The question to be answered is which of 10 crystals of space group R3 has a band gap of 2.97 eV, within 0.10 eV. The band gap is calculated for one candidate at a time with HSE06 in VASP. The geometries were taken from an earlier relaxation carried out with PBEsol. The following table gives the known mean atomic mass of every candidate.

```
candidate   mean atomic mass (u)
Cr2InCuSe6                  75.6
AlFe3O6                     29.1
HfCdCuSnO6                  56.9
MgTiSb2S6                   50.8
Cr2AlCuSe6                  66.8
ScFeBi2O6                   61.5
MnRu3Ge4                    81.1
MgZn5Te6                    93.1
Cr2GaCuSe6                  71.1
Ga3InO6                     42.0
```

The selection is guided by earlier results for crystals of space group R3, in which a higher mean atomic mass mostly accompanies a smaller band gap.

For HfCdCuSnO6, taken first, the band gap comes out as 0.00 eV. A value below the target calls for a crystal with a lower mean atomic mass. The choice falls on Ga3InO6 (42.0 u), which yields 3.88 eV. From a linear estimate based on the last two results, the target should be met at a mean atomic mass near 45.5 u. The closest candidate left is MgTiSb2S6, with 50.8 u, for which 1.35 eV is obtained. On the basis of the results obtained and the rule used to guide the search, the required crystal is expected to have a mean atomic mass between 42.0 u and 50.8 u. None of the candidates not yet calculated falls within this interval. The closest value found is that of Ga3InO6, 3.88 eV, and the search is therefore ended after three runs.